Which of these 14 crystals of three elements reaches a band gap of 4.541 eV, within 0.200 eV? Candidates are calculated singly with HSE06 in VASP. Below, mean nearest-neighbour distance for each candidate, taken from earlier calculations.

| candidate | structure | mean nearest-neighbour distance (Å) |
|---|---|---|
| TiSiO4 | P2_1 | 1.6885 |
| ZnGeAs2 | I-42d | 2.4468 |
| KTaO3 | Cmmm | 2.1309 |
| ZrSnO4 | P-42_1m | 2.0699 |
| Ta3WC4 | Pm-3m | 2.2100 |
| TiSnO4 | I-4m2 | 1.9794 |
| BaTiSe3 | cubic perovskite | 2.7227 |
| Sc2SeC | R3m | 2.2436 |
| YVO4 | I4_1/amd | 1.7996 |
| ScB3N4 | P-43m | 1.6889 |
| MgHg3Te4 | P-43m | 2.8175 |
| LiAsSe2 | R3m | 2.7041 |
| Ca3SiO | Imma | 2.5104 |
| Ga2SiSe | I-42d | 2.4290 |

Guide: in earlier results for crystals of three elements, the band gap is mostly smaller where the mean nearest-neighbour distance is larger. We start with TiSnO4: 3.999 eV. Since the value is too low, YVO4 follows, its mean nearest-neighbour distance being smaller at 1.7996 Å. It yields 4.557 eV. The search ends here: this crystal is the one sought, after two runs.